We want to find the strain along [100] under uniaxial stress at which MgAgN (Pnma) has a mean nearest-neighbour distance of 2.2481 Å, within 0.0006 Å. The runs are done with PBEsol in VASP. Keep in mind that calculations are available only at -1.6, -0.8, 0, +0.8 and +1.6 %, so the answer has to be one of these settings.

Starting at -1.6 %, we find 2.2325 Å. So far the result is too low. Recall that stretching a crystal usually moves its atoms apart. Following that, we try 0 % next and obtain 2.2442 Å. The linear estimate through the last two runs is about +0.53 %. At +0.8 %, the nearest setting available, the result is 2.2477 Å. The result lies within the tolerance, and we are done.

The table below lists all runs described above, in the order in which they were made.

| strain (%) | mean nearest-neighbour distance (Å) |
|---|---|
| -1.6 | 2.2325 |
| 0 | 2.2442 |
| 0.8 | 2.2477 |